To find which of 14 crystals with the cubic perovskite structure has an effective electron mass of 0.48 mₑ, within 0.02 mₑ, we run r2SCAN calculations in GPAW on one candidate at a time. From earlier calculations we already know the minimum direct gap for each candidate:

| candidate | minimum direct gap (eV) |
|---|---|
| YAlO3 | 4.00 |
| CaTiO3 | 2.82 |
| CsCdCl3 | 3.01 |
| HfGeO3 | 2.15 |
| CsCdF3 | 5.36 |
| CsCdBr3 | 1.78 |
| CsPbCl3 | 2.40 |
| CaHfO3 | 4.60 |
| TiGeO3 | 2.46 |
| TlGeI3 | 0.34 |
| CaLiBr3 | 4.10 |
| TlPbI3 | 1.58 |
| SrZrO3 | 4.23 |
| KBaF3 | 5.31 |

For crystals with the cubic perovskite structure, earlier results suggest that the effective electron mass is mostly larger when the minimum direct gap is larger. We let this guide the search.

1. Starting with HfGeO3, we get an effective electron mass of 0.30 mₑ.
2. Too low. We pick a crystal with a larger minimum direct gap, CaLiBr3 (4.10 eV), and get 0.48 mₑ.

That is close enough to the target of 0.48 mₑ, so this crystal is the answer.